The task is to find, among 11 crystals that contain phosphorus, a crystal with a minimum direct gap of 1.89 eV, to within 0.20 eV. Each candidate is calculated separately with r2SCAN in VASP 6.6.1.

Earlier calculations provide a useful starting point. The table lists the mean nearest-neighbour distance of every candidate.

```
candidate      structure  mean nearest-neighbour distance (Å)
Al2Ga4As3P3           P1                                 2.38
Na2AsPH8O10           Pm                                 1.28
Al3Ga2In2P7        I-4m2                                 2.40
In4AsP3             Pmm2                                 2.57
Ba2BiPO6           Fm-3m                                 2.04
ScCdPS               R3m                                 2.50
BaHfP2O8           P-3m1                                 1.69
HfPN3               Amm2                                 1.72
NaP3H2O9             P-1                                 1.45
BP           zinc blende                                 1.96
Al2SbP             P-4m2                                 2.48
```

Among crystals that contain phosphorus, a larger mean nearest-neighbour distance has mostly gone with a smaller minimum direct gap in earlier results. This helps us decide which candidate to try.

First in line is Na2AsPH8O10. The calculated minimum direct gap is 5.07 eV.

That is too high, so next we pick a crystal with a larger mean nearest-neighbour distance: Ba2BiPO6, at 2.04 Å. It gives 3.45 eV.

We are above the target, so the next crystal should have a larger mean nearest-neighbour distance. Al3Ga2In2P7 fits, with 2.40 Å, and gives 1.90 eV.

That is close enough to 1.89 eV, and the search ends with this crystal.